### Screening crystals of space group R3m that contain arsenic for a target shear modulus

The study searches 10 crystals of space group R3m that contain arsenic for one with a shear modulus of 36.2 GPa, within 1.0 GPa. We compute the shear modulus for one candidate after another, using PBE in VASP 6.6.1.

Each candidate already has a calculated formation energy, shown in the table.

| candidate | formation energy (eV/atom) |
|---|---|
| Zr2Co2SbAs | -0.8048 |
| Ga5SbAs2P2 | -0.2953 |
| Al2SbAs | -0.2874 |
| Al2GaIn2As5 | -0.3324 |
| Al4GaSbAs4 | -0.3693 |
| GaAlAs2 | -0.4157 |
| Al5As2P3 | -0.5650 |
| In5SbAsP3 | -0.1777 |
| Al3Ga2AsP4 | -0.5109 |
| Al3In2As3P2 | -0.3849 |

Earlier work on crystals of space group R3m that contain arsenic shows the shear modulus mostly falling as the formation energy rises, so candidates with a higher formation energy are expected to have a lower shear modulus.

1. We begin with Al5As2P3, which gives 44.0 GPa.
2. Since the value lies above the target, we choose a higher formation energy and calculate GaAlAs2 (-0.4157 eV/atom), which gives 40.1 GPa.
3. A linear estimate from the last two results suggests a formation energy of about -0.2664 eV/atom. Among those left, Al2SbAs is nearest, at -0.2874 eV/atom. Its result is 33.1 GPa.
4. A linear estimate from the last two results suggests a formation energy of about -0.3442 eV/atom. Among those left, Al2GaIn2As5 is closest with -0.3324 eV/atom. Its result is 31.8 GPa.
5. Contrary to the rule of thumb, Al2GaIn2As5 takes the value further from the target. The formation energy alone does not decide the outcome, and we continue. Since the value lies below the target, we choose a lower formation energy and calculate Al4GaSbAs4 (-0.3693 eV/atom), which gives 36.8 GPa.

That matches the target of 36.2 GPa, and the search stops after five runs.